Finding the pressure that gives La2BeSb2Te (P-6m2) a prescribed band gap

Calculations with r2SCAN in the unnamed code are used to determine the pressure at which the band gap of La2BeSb2Te (P-6m2) equals 0.75 eV, within 0.02 eV. It is assumed that runs are possible at 0, 1.5, 3 and 6 GPa and at no other settings.

A first run is made at 6 GPa, and a value of 0.46 eV is obtained. The first run is made at an extreme setting and yields a value that is too low. The remaining settings all lie on one side of it, so 3 GPa is chosen next. The result is 0.70 eV. Since the last step did not go far enough, 1.5 GPa is tried next, in the same direction. The result is 0.82 eV. The search is ended without success. Although 0.75 eV is bracketed by the results for 1.5 GPa and 3 GPa, both lie outside the tolerance. The best available setting is 3 GPa, with 0.70 eV, while interpolation suggests that the target would be reached at about 2.4 GPa.